**The electron affinity of films that contain tin and the selection of a candidate**

To find which of 8 films that contain tin reaches an electron affinity of 3.81 eV within 0.05 eV, the candidates are calculated one by one with PBEsol in GPAW.

Earlier calculations give the band gap of each candidate, as listed below.

| candidate | crystal structure | film | band gap (eV) |
|---|---|---|---|
| Ge3Sn2Te3Se2(010) | Cm | 6.3 Å | 0.20 |
| Ge3Sn(10-10) | P-3m1 | 7.2 Å, H-capped | 0.60 |
| SiSn3(11-20) | P3m1 | 4.4 Å, H-capped | 2.25 |
| SnSe2(110) | I-42d | 8.2 Å | 1.13 |
| SiGeSn2(11-20) | P3m1 | 4.2 Å, H-capped | 2.25 |
| GeSnTe2(11-20) | C2/m | 4.3 Å | 0.46 |
| Ge2SnS3(11-20) | P3m1 | 3.8 Å | 1.11 |
| SiGe4Sn(11-20) | P3m1 | 6.1 Å, H-capped | 1.19 |

Within films that contain tin, earlier results show that the electron affinity is mostly smaller where the band gap is larger. This tendency guides the selection.

Starting with SiGeSn2(11-20), the calculation gives 3.08 eV.

Too low a result points to a smaller band gap, and SiGe4Sn(11-20), at 1.19 eV, is calculated next, yielding 3.45 eV.

The result is too low, so the next candidate should have a smaller band gap: Ge3Sn(10-10), at 0.60 eV, which gives 3.82 eV.

This crystal is therefore the one that was sought.